## Finding a target formation energy among crystals that contain titanium

Target: a formation energy of −2.9224 eV/atom, within 0.1000 eV/atom. Candidates: 14 crystals that contain titanium. Method: PBEsol in VASP, one calculation at a time.

Each candidate has a known mean nearest-neighbour distance from earlier work. The values are these:

| candidate | structure | mean nearest-neighbour distance (Å) |
|---|---|---|
| TiSi2GeO8 | Pm | 1.823 |
| La2TiBiO6 | R3 | 2.103 |
| TiVO4 | Pnc2 | 1.859 |
| TiV3O8 | P2/m | 1.903 |
| TiSiC | Cmmm | 1.964 |
| TiCd | R-3m | 2.891 |
| LaSc2TiO6 | R32 | 2.023 |
| TiW4 | Fmmm | 2.723 |
| YTiO3 | R-3c | 2.042 |
| Hf2TiV2N5 | Immm | 2.101 |
| HfTi2MoN4 | I-4m2 | 2.111 |
| HfTi | C2/m | 2.933 |
| Ba2Ti3PbO9 | P4/mmm | 2.138 |
| TiW2Si5Ge | I4mm | 2.620 |

Earlier results for crystals that contain titanium show a trend. Those with a larger mean nearest-neighbour distance mostly have a higher formation energy. This guides the choice. The first candidate is TiCd. Its formation energy comes out at 0.0776 eV/atom. The result is above the target. So the next pick is YTiO3, with a smaller mean nearest-neighbour distance of 2.042 Å. It gives −3.2792 eV/atom. Linear estimate from the last two results: a mean nearest-neighbour distance of about 2.132 Å. The nearest remaining candidate is Ba2Ti3PbO9 (2.138 Å). Result: −2.9433 eV/atom. The tolerance is met, so this is the crystal we wanted.